**Formation energy across crystals of four elements and the search for a target value**

Which of these 12 crystals of four elements has a formation energy of -0.59 eV/atom, within 0.10 eV/atom? To find out, I calculate the formation energy for one candidate at a time with LDA in SIESTA 5.4.2. We already have the volume per atom of each candidate from earlier calculations. I have listed them here:

| candidate | structure | volume per atom (Å³) |
|---|---|---|
| GaB4PN4 | R3m | 7.91 |
| AlGaIn2N4 | R3m | 12.93 |
| Al3GaIn4N8 | Pm | 12.72 |
| Al2Ga2SbP3 | Pm | 21.95 |
| Zr2Mn3Fe3N2 | P-4m2 | 10.78 |
| Ba2MgWO6 | Fm-3m | 12.84 |
| HfTiCuP3 | Pmm2 | 14.67 |
| Sn4TeSeS2 | C2/m | 25.89 |
| BaNaZr2O6 | P4/mmm | 14.09 |
| ScSbTe2Se | C2/m | 27.67 |
| AlIn2Sb2P | I-4m2 | 29.12 |
| MgZnSbI | P3m1 | 32.13 |

For crystals of four elements, earlier results suggest that the volume per atom and the formation energy mostly rise together: a larger volume per atom tends to mean a higher formation energy. I chose the candidates with this in mind.

The first candidate was MgZnSbI, with a formation energy of -0.30 eV/atom. Too high, so the search moved to a smaller volume per atom. The next candidate, AlIn2Sb2P with 29.12 Å³, gave -0.13 eV/atom. The result for AlIn2Sb2P did not follow the rule of thumb and moved away from the target. The volume per atom is clearly not the only thing that matters, so I kept going. Since the result is above the target, I moved to a smaller volume per atom and took Sn4TeSeS2 (25.89 Å³), which gave -0.52 eV/atom. Since that is close enough to -0.59 eV/atom, this crystal is the one the search was meant to find, and the search ends after three runs.